Calculations with rev-vdW-DF2 in VASP were used to determine the biaxial strain in the (0001) plane at which HfMoTe3Se (P3m1) attains a volume per atom of 26.578 Å³, within 0.050 Å³. Only the settings -1, 0, +1 and +2 % are accessible in the present set of runs.

The first run, at 0 %, gives 26.261 Å³.

At this stage the result was too low. It is known that stretching a crystal usually gives it more volume, so +1 % was chosen next, giving 26.548 Å³. The result agrees with the target of 26.578 Å³ within the tolerance, so the search stopped here.